Biaxial strain in the (0001) plane and the volume per atom of WMo2Te2Se2S2 (P3m1)

For WMo2Te2Se2S2 (P3m1), the question was at which biaxial strain in the (0001) plane its volume per atom would equal 21.531 Å³, within 0.050 Å³. It was answered with rVV10 calculations run in VASP. Only -3, -2, -1 and 0 % were available as settings for the runs.

The search began at 0 %, which gave 22.574 Å³. The value so far was too high. Since stretching a crystal usually gives it more volume, the next run used −2 %, which gave 21.880 Å³.

The straight line through the two latest points met the target at about −3.0 %. At −3 %, the nearest available setting, the result was 21.536 Å³. That value was close enough to 21.531 Å³, and the search stopped there, having taken three runs.